Our question: at what share of Ta replaced by Mo does the density of states near the Fermi level of TaC (rock salt) reach 0.40 states/eV per atom, within 0.01 states/eV per atom? We answer it with MS-B86bl calculations in VASP. The answer must come from the settings we can actually run. Those are 0, 25, 50, 75 and 100 %, and only those.

The first run is at 50 %. It gives 0.47 states/eV per atom. The result lies above the target. One run gives no direction, so we test 75 %. That gives 0.54 states/eV per atom. A linear estimate from the last two runs puts the target near 25 %. We take the closest setting we have, 25 %. The result is 0.40 states/eV per atom. That is within the tolerance, so the search ends.